Using VASP with PBE, we calculate the density of 10 crystals that contain silicon one by one until one comes to 2.99 g/cm³, within 0.10 g/cm³. The known mean atomic mass of all candidates is listed in the following table.

| candidate | mean atomic mass (u) |
|---|---|
| PtSi4Ge (F-43m) | 63.34 |
| TiSi (P4/nmm) | 37.98 |
| SiGe4 (P-6m2) | 63.72 |
| WSi2 (Cmmm) | 80.00 |
| MgSi4N (Cmmm) | 25.11 |
| Si3P2 (P-3m1) | 29.24 |
| Si3C3N8 (Pm) | 16.60 |
| Si3C (P6/mmm) | 24.07 |
| Zr11Al6Si6 (Amm2) | 57.99 |
| Si6As (P6/mmm) | 34.78 |

In earlier results for crystals that contain silicon, the mean atomic mass and the density mostly rose together, with a higher mean atomic mass matching a higher density. This informs which candidate comes next. The first result, for Zr11Al6Si6, is 4.89 g/cm³. To bring the value down, the next candidate has a lower mean atomic mass. This is Si6As at 34.78 u, giving 2.94 g/cm³. This crystal falls within the tolerance and is therefore the match. The search took two runs.